Out of 8 crystals that contain niobium, I want one whose mean nearest-neighbour distance comes to 2.60 Å within 0.03 Å. The calculations use PBEsol in GPAW 26.7.0, and I do them for one candidate at a time.

The mean atomic mass of each candidate is known in advance, as listed here.

| candidate | mean atomic mass (u) |
|---|---|
| Nb2AsP (Cm) | 72.9 |
| NbBi2Te3 (P-3m1) | 148.9 |
| YNbGe2O8 (I-4) | 37.9 |
| HfNbO4 (Cmmm) | 55.9 |
| ZrTi2NbN4 (Cmmm) | 42.0 |
| TaNb2Al9 (Immm) | 50.8 |
| NbWAsP3 (Cm) | 74.1 |
| NbTlF8 (Amm2) | 44.9 |

Earlier results for crystals that contain niobium show that those with a higher mean atomic mass mostly have a larger mean nearest-neighbour distance. I used this to guide the choice.

The first candidate is YNbGe2O8, with a mean nearest-neighbour distance of 1.85 Å. Since the result is below the target, I picked a crystal with a higher mean atomic mass: NbWAsP3, at 74.1 u. It gives 2.44 Å. That is too low, so the next candidate should have a higher mean atomic mass. I chose NbBi2Te3, whose mean atomic mass is 148.9 u. It gives 3.06 Å. I am closing this search without a match after three runs. To reach 2.60 Å, the results and the search rule put the required mean atomic mass between 74.1 u and 148.9 u, and I have no untried candidate in that interval. The nearest result came from NbWAsP3, with 2.44 Å.